At which thickness of a film with (100) faces does the mean nearest-neighbour distance of IrSbS (Pmn2_1) come to 2.3672 Å, within 0.0010 Å? This is answered with calculations in UPET 0.3.1, using PET-MAD-S 1.6. Calculations are available only at 3.8, 5.8, 7.7 and 9.6 Å.

We begin with a run at 9.6 Å. This gives 2.3993 Å. With the starting setting at the edge of what is available and its result above the target, the search can only proceed in one direction. It moves to 5.8 Å, where the calculation returns 2.3699 Å. The last step helped but did not go far enough. The next run, at 3.8 Å, goes further. It gives 2.3673 Å. The result falls inside the tolerance. The search is complete.